The question here concerns MgZn3Se2S2 (P3m1): what strain along [0001] under uniaxial stress brings its band gap to 2.667 eV, give or take 0.007 eV? Calculations with HSE06, carried out in VASP, provide the answer. It should be kept in mind that the geometries come from a prior relaxation with PBE. A run is possible at each of -2.25, -1.5, -0.75 and 0 %, and these are the only settings we can use.

Starting at -0.75 %, we obtain 2.606 eV.

This is too low, and a single run does not tell us which way to move, so a second run is made at 0 %. It gives 2.564 eV.

A straight line through the last two runs reaches the target at about -1.84 %. The nearest available setting is -1.5 %, and there the result is 2.645 eV.

A linear estimate from the last two runs places the target at roughly -1.91 %, so the next run is at the nearest available setting, -2.25 %. It gives 2.681 eV.

No available setting reaches the target. The two neighbouring settings -2.25 % and -1.5 % bracket 2.667 eV, yet both results miss it by more than the tolerance. Of these, -2.25 % comes closest with 2.681 eV, and a linear interpolation places the target at about -1.96 %.